Suppose a maximum zone-centre phonon frequency without LO shift of 1419.3 cm⁻¹ is required, within 20.0 cm⁻¹. Which of 12 crystals that contain oxygen provides it? We calculate candidates one at a time, using SIESTA with AM05. Earlier calculations give the following values of mean nearest-neighbour distance for the candidates.

```
candidate         structure  mean nearest-neighbour distance (Å)
NbAlO4                 Pnc2                                 1.89
ZnO2                   Pa-3                                 1.69
CsLiWO4               F-43m                                 2.04
CoAsO3                 P4mm                                 1.89
SiO2                 rutile                                 1.77
Li2TaSbO6               R-3                                 1.98
BaTiO3     cubic perovskite                                 2.15
HfPbO3     cubic perovskite                                 2.23
Cu3AgO2                R-3m                                 1.90
CdCuO2               P4/mmm                                 2.05
Ba2TaAlO6             Fm-3m                                 2.15
Li2CO3             P6_3/mcm                                 1.58
```

Earlier results for crystals that contain oxygen show that those with a larger mean nearest-neighbour distance mostly have a lower maximum zone-centre phonon frequency without LO shift. This guides the choice of the next candidate.

To start, we take BaTiO3, which gives 469.6 cm⁻¹. Too low, then. Next is Li2CO3, whose mean nearest-neighbour distance of 1.58 Å is smaller, and it yields 1426.0 cm⁻¹. Here we have found the crystal in question, and no further run is needed.